### Biaxial strain in the (001) plane required for a target density in Ge5SnN8 (Pm)

The aim is to find the biaxial strain in the (001) plane at which Ge5SnN8 (Pm) has a density of 5.18 g/cm³, to within 0.01 g/cm³. Calculations were performed with PET-OMat-S using UPET. Results exist for the settings -1.2, 0, +1.2 and +2.4 % only. Intermediate settings were not computed.

At 0 %, the initial calculation yields 5.26 g/cm³.

As stretching a crystal usually lowers its density, and the value obtained so far was too high, the search continued with +2.4 %. The result was 5.11 g/cm³.

A linear estimate from the last two results places the target near +1.3 %. The closest setting, +1.2 %, gives 5.18 g/cm³.

This is within the tolerance, and the search ends here.